A survey of crystals that contain molybdenum for a target minimum direct gap

Which of 10 crystals that contain molybdenum attains a minimum direct gap of 1.581 eV, within a tolerance of 0.030 eV? Candidates are calculated in turn, at the HSE06@PBE level in GPAW 26.7.0. The crystal structures had previously been relaxed with PBE+D3(BJ). The mean atomic mass is already known for every candidate and is listed in the following table.

<table>
<tr><th>candidate</th><th>structure</th><th>mean atomic mass (u)</th></tr>
<tr><td>Mo4Se3S5</td><td>Pm</td><td>65</td></tr>
<tr><td>WMo3Se3S5</td><td>Cm</td><td>72</td></tr>
<tr><td>W2Mo2Se3S5</td><td>Pm</td><td>80</td></tr>
<tr><td>Mo2Se3S</td><td>P2_1/m</td><td>77</td></tr>
<tr><td>Mo2TeS3</td><td>Pmn2_1</td><td>69</td></tr>
<tr><td>WMoS4</td><td>Pmmn</td><td>68</td></tr>
<tr><td>Mo2SeS3</td><td>C2/m</td><td>61</td></tr>
<tr><td>WMoO4</td><td>Cm</td><td>57</td></tr>
<tr><td>W3MoTe2Se6</td><td>Pm</td><td>115</td></tr>
<tr><td>Ta2Mo2O11</td><td>R-3m</td><td>49</td></tr>
</table>

Earlier results for crystals that contain molybdenum show that those with a higher mean atomic mass mostly have a smaller minimum direct gap, and this guides the choice of candidate. For W3MoTe2Se6, the first crystal calculated, the minimum direct gap is 1.406 eV. The next candidate, Mo2Se3S, has a lower mean atomic mass, namely 77 u, since the last result was too low. Its value is 1.563 eV. This is the crystal that was looked for, and no further candidates need be examined.